Share of Si replaced by Ge as a handle on the lattice parameter a of CoNiSi4 (P4/mmm)

The goal is to find the share of Si replaced by Ge at which the lattice parameter a for CoNiSi4 (P4/mmm) comes to 3.7848 Å, within 0.0030 Å. I ran PBEsol calculations in VASP at several settings. Only 0, 6.25, 12.5 and 25 % are available as settings for the runs, so intermediate values can't be checked directly.

Starting at 25 %, the result is 3.8333 Å. That first value was too high, and because it came from the setting at the edge of the range, there's just one direction left to try. 6.25 % came next and gave 3.7851 Å. Good enough, as it's inside the tolerance, and the search ends there.